Our question: at what pressure does the minimum direct gap of WMoSe4 (P-3m1) reach 1.42 eV, within 0.01 eV? We answer it with LDA calculations in Quantum ESPRESSO. The crystal structures were relaxed beforehand, with rev-vdW-DF2. Keep in mind that we cannot pick any setting we like. Runs exist for 0, 1.5, 3 and 6 GPa and nothing else.

We start at 0 GPa. The result is 1.27 eV. The first run sat at the edge of the available settings. Its result was too low, so every remaining candidate lies on one side. We try 1.5 GPa and get 1.31 eV.

Fit a straight line to the last two points. The target falls at roughly 5.6 GPa. So we run at 6 GPa, the nearest setting. We get 1.42 eV. That meets the tolerance. No further runs are needed.

Below, each run appears once, in the order in which it was made.

```
pressure (GPa),minimum direct gap (eV)
0,1.27
1.5,1.31
6,1.42
```